# Matching a set volume per atom within a group of crystals of space group P4_122 that contain oxygen

Among 16 crystals of space group P4_122 that contain oxygen, one with a volume per atom of 13.11 Å³ (tolerance 0.10 Å³) is sought. Each candidate is calculated in turn with PBE+U in VASP 6.6.1.

Candidates with their known mean atomic mass:

```
candidate  mean atomic mass (u)
MnZn2O4                   35.67
ZnCoIrO4                  54.36
MnZnCdO4                  42.39
NaCoIrO4                  48.31
NbCoCuO4                  39.91
TiMnZnO4                  33.17
ZnFeCoO4                  34.88
NaMnWO4                   46.54
LiVZnO4                   26.75
NbFeAgO4                  45.80
MgNbCoO4                  34.31
ZnCoRhO4                  41.60
LiCoMoO4                  32.26
LiTaFeO4                  43.96
MnAgOsO4                  59.58
TaCrCuO4                  51.50
```

In earlier results for crystals of space group P4_122 that contain oxygen, mean atomic masses and volumes per atom mostly rise together, a higher mean atomic mass going with a larger volume per atom. This guides the choice. The first run, for ZnCoRhO4, gives 11.21 Å³. Too low, hence MnAgOsO4, with mean atomic mass 59.58 u, which is higher. It gives 13.07 Å³. So this crystal is the one sought.